Adjusting biaxial strain in the (100) plane to reach a target onset of strong absorption in BeO (P4_2/mnm)

At which biaxial strain in the (100) plane does BeO (P4_2/mnm) have an onset of strong absorption of 7.55 eV, to within 0.02 eV? Calculations with PBEsol in VASP 6.6.1 are used to answer this. We can run the calculations at 0, +1, +2 and +3 %, and at no other settings.

A first run at 0 % comes out at 7.78 eV.

Starting from an end setting gave a result that is too high. The search therefore proceeds in the one direction left open, to +2 %, where the result is 7.56 eV. With this result inside the tolerance, no further runs are needed.